Among 10 crystals of space group I4/mmm, we search for one with a maximum zone-centre phonon frequency without LO shift of 1342 cm⁻¹, within 30 cm⁻¹, calculating each candidate in turn with r2SCAN in VASP.

The search can draw on the mean atomic mass, known for all candidates and listed below.

```json
[
  {"candidate": "Sc2BC2", "mean atomic mass (u)": 24.9},
  {"candidate": "Hf2TiC3", "mean atomic mass (u)": 73.5},
  {"candidate": "Hf2Au", "mean atomic mass (u)": 184.7},
  {"candidate": "Sr2Ti2Sb2OF2", "mean atomic mass (u)": 63.2},
  {"candidate": "AlPt2", "mean atomic mass (u)": 139.0},
  {"candidate": "CaPd2As2", "mean atomic mass (u)": 80.6},
  {"candidate": "Pt2W", "mean atomic mass (u)": 191.3},
  {"candidate": "K2NiO2", "mean atomic mass (u)": 33.8},
  {"candidate": "K2CaF4", "mean atomic mass (u)": 27.8},
  {"candidate": "GaAu2", "mean atomic mass (u)": 154.6}
]
```

Among crystals of space group I4/mmm, a higher mean atomic mass mostly goes with a lower maximum zone-centre phonon frequency without LO shift, according to earlier results. The search uses this to pick its next candidate.

The first candidate is Hf2Au, and its maximum zone-centre phonon frequency without LO shift comes out at 169 cm⁻¹. To raise the value, we try Sc2BC2, with a mean atomic mass of 24.9 u, which is lower. It returns 1339 cm⁻¹. The result meets the target of 1342 cm⁻¹, so this crystal is the answer.